### Protocol: the strain along [001] under uniaxial stress needed for a target density of Na2Zn2SeC (P4mm)

The question is at which strain along [001] under uniaxial stress the density of Na2Zn2SeC (P4mm) reaches 4.35 g/cm³, within 0.01 g/cm³. I answer it with PBEsol calculations in GPAW 26.7.0. I can run the calculations only at the following settings: -2.4, -1.2, 0, +1.2 and +2.4 %.

I start at 0 %. The result is 4.30 g/cm³. The last run left the value too low. Given that stretching a crystal usually lowers its density, the next setting should be −2.4 %. With it I get 4.40 g/cm³. A straight line through the last two runs reaches the target at about −1.2 %. The nearest available setting is −1.2 %, which gives 4.35 g/cm³. The result lies within the tolerance. I end the search after three runs.